Tuning the Fermi velocity of TiAl (P4/mmm) by biaxial strain in the (001) plane

For TiAl (P4/mmm) I look for the biaxial strain in the (001) plane that brings the Fermi velocity to 3.70 ×10⁵ m/s within 0.01 ×10⁵ m/s. The runs are PBEsol calculations done in the unnamed code. The available settings are limited to -1.5, 0, +1.5 and +3 %. No other settings can be run.

The first run, at -1.5 %, gives 3.79 ×10⁵ m/s.

The first run used a setting at one end of the available range, and its result was too high. Only the settings on one side of it are left, so I run 0 % next. It gives 3.74 ×10⁵ m/s.

A linear estimate from the last two runs puts the target near +1.2 %. I run at +1.5 %, the closest available setting, and get 3.70 ×10⁵ m/s.

The result falls inside the tolerance, and I stop the search at this point.